Calculations with GFN1-xTB in tblite are used to find the share of Ga replaced by Al at which the mean nearest-neighbour distance of Ga5InAs6 (P3m1) comes to 2.4896 Å, allowing a deviation of 0.0030 Å. The available settings are restricted to 0, 20, 60 and 80 %, and no intermediate values can be computed.

The search begins at 80 %, where the value obtained is 2.4288 Å. A value that is too low at the extreme setting used first confines the search to one side. Accordingly, the next run is made at 60 % and gives 2.4343 Å. The last step went in the right direction but not far enough. The next run, at 0 %, gives 2.4894 Å. The deviation from the target is within the tolerance, and the search ends here.